We look for the pressure that brings the lattice parameter a of Zr2HfTaSi4 (Pmmm) to 3.782 Å, with a tolerance of 0.001 Å. Each run uses PET-MAD-S 1.6 in UPET 0.3.1. For this task, you pick your runs from 0, 1.5, 3 and 4.5 GPa and from nothing else.

The search begins at 0 GPa, which gives 3.792 Å. The current value is too high. From physics we know that pressure usually shortens the lattice parameters, so 3 GPa is the sensible next choice. It yields 3.773 Å. A linear estimate from the last two runs points to about 1.6 GPa. You take the closest setting, 1.5 GPa, and get 3.782 Å. At 1.5 GPa the result, 3.782 Å, lies within the tolerance. This takes three runs in total.